Mean nearest-neighbour distance of Mo4Te6SeS (single layer) as a function of biaxial strain in its plane

The goal is the biaxial strain in its plane at which Mo4Te6SeS (single layer) has a mean nearest-neighbour distance of 2.6238 Å, to within 0.0010 Å. Runs use PBEsol in the unnamed code. Settings available for runs: -3, -1.5, 0, +1.5 and +3 %. Intermediate values are not covered.

The first run, at 0 %, gives 2.6101 Å. The current result is too low, and stretching a crystal usually moves its atoms apart. The search therefore moves to +1.5 % and obtains 2.6172 Å. A linear estimate from the last two points puts the target near +2.9 %. We run at +3 %, the closest setting, and get 2.6244 Å. That meets the target of 2.6238 Å: at +3 %, the result is 2.6244 Å, after three runs.